# Tuning the minimum direct gap of SiC (zinc blende) by biaxial strain in the (001) plane

For SiC (zinc blende), the aim is a minimum direct gap of 5.011 eV within 0.005 eV, reached by varying the biaxial strain in the (001) plane. The runs use r2SCAN in Quantum ESPRESSO. The calculations start from structures that had already been relaxed with PBE. Runs can be carried out at -2.4, -1.2, 0, +1.2 and +2.4 %, and at no other setting.

At −2.4 %, the initial run gives 5.062 eV. The value from the first run, made at the end of the available range, is too high. The search accordingly moves to the settings that remain on one side, beginning with −1.2 %, which gives 5.058 eV. The direction was correct but the change too small. A run further on, at +1.2 %, yields 5.008 eV. This is within the tolerance, and the search ends after three runs.